**Controlling the in-plane stress of HfNb2VC4 (R3m) by biaxial strain in the (0001) plane**

The question is at which biaxial strain in the (0001) plane the in-plane stress of HfNb2VC4 (R3m) reaches 2.694 GPa, within 0.500 GPa. Calculations with MACE-MPA-0 in MACE 0.3.16 answer it. Calculations are available only at -1, -0.5, +0.5 and +1 %, so the answer must be chosen from these settings.

In the first run, at −1 %, the value obtained is −5.552 GPa.

Because more stretching needs more tensile stress, a value that is too low calls for a move to +0.5 %. That setting gives 2.650 GPa.

The target of 2.694 GPa is thereby reached within the tolerance, after two runs in total.